Which of 14 crystals that contain carbon has a shear modulus of 101.89 GPa, to within 7.00 GPa? To answer this, the shear modulus is calculated with MACE-MPA-0 in MACE 0.3.16 for one candidate at a time. Earlier calculations provide the formation energy for every candidate, as given in the following table.

```json
[
  {"candidate": "TiTaMoC3 (P3m1)", "formation energy (eV/atom)": -0.52},
  {"candidate": "LaB5C (P4mm)", "formation energy (eV/atom)": -0.49},
  {"candidate": "NbGaGeC (P3m1)", "formation energy (eV/atom)": 0.22},
  {"candidate": "Ge11C (P3m1)", "formation energy (eV/atom)": 0.22},
  {"candidate": "TaCrC2 (R-3m)", "formation energy (eV/atom)": -0.25},
  {"candidate": "Si5GeC4 (I-4m2)", "formation energy (eV/atom)": -0.08},
  {"candidate": "Ta5NbC2N (P1)", "formation energy (eV/atom)": -0.67},
  {"candidate": "V2GeSnC2 (P3m1)", "formation energy (eV/atom)": 0.33},
  {"candidate": "HfV2Si3C6 (P31m)", "formation energy (eV/atom)": -0.10},
  {"candidate": "CrAlWC (P6_3mc)", "formation energy (eV/atom)": -0.17},
  {"candidate": "HfTa2NbC4 (R3m)", "formation energy (eV/atom)": -0.74},
  {"candidate": "TiNbCN (I-4m2)", "formation energy (eV/atom)": -1.10},
  {"candidate": "TiMoCN (Pm)", "formation energy (eV/atom)": -0.78},
  {"candidate": "Zr3CN2 (P-3m1)", "formation energy (eV/atom)": -1.50}
]
```

In earlier results for crystals that contain carbon, the formation energy and the shear modulus mostly move in opposite directions, those with a higher formation energy having a lower shear modulus. This serves as a guide to the choice. The search begins with LaB5C, whose shear modulus is calculated to be 109.58 GPa. Since the value exceeds the target, the next candidate should have a higher formation energy. The choice falls on TaCrC2 (−0.25 eV/atom), which gives 154.11 GPa. The result for TaCrC2 has moved away from the target, contrary to the rule of thumb, which indicates that the formation energy is not the only factor involved. The search nonetheless continues. Being too high, this value points to a crystal with a higher formation energy. NbGaGeC, with 0.22 eV/atom, is calculated next and gives 16.93 GPa. The last two results, joined by a straight line, point to a formation energy of about −0.07 eV/atom. This is best matched among the remaining candidates by Si5GeC4 (−0.08 eV/atom), for which the value is 87.18 GPa. A straight line through the preceding two results meets the target at a formation energy of approximately −0.14 eV/atom. The candidate closest to this is CrAlWC, with −0.17 eV/atom, and it yields 106.31 GPa. This identifies the crystal sought, and the search concludes after five runs.